Finding the biaxial strain in the (11-20) plane at which Cu (hcp) reaches a chosen density

Using Quantum ESPRESSO with PBEsol, several runs were made to find the biaxial strain in the (11-20) plane at which Cu (hcp) has a density of 9.004 g/cm³, allowing a difference of 0.020 g/cm³. Calculations can only be carried out at the following settings: 0, +1, +2 and +3 %.

A first run is made at 0 %, and it gives 9.376 g/cm³. At this stage the value is too high. Since stretching a crystal usually lowers its density, the search moved to +1 %, and the calculation there gave 9.267 g/cm³. Drawing a straight line through the last two results puts the target at about +3.4 %. The closest available setting is +3 %, and there the value is 9.017 g/cm³. With this value inside the tolerance, the search is finished.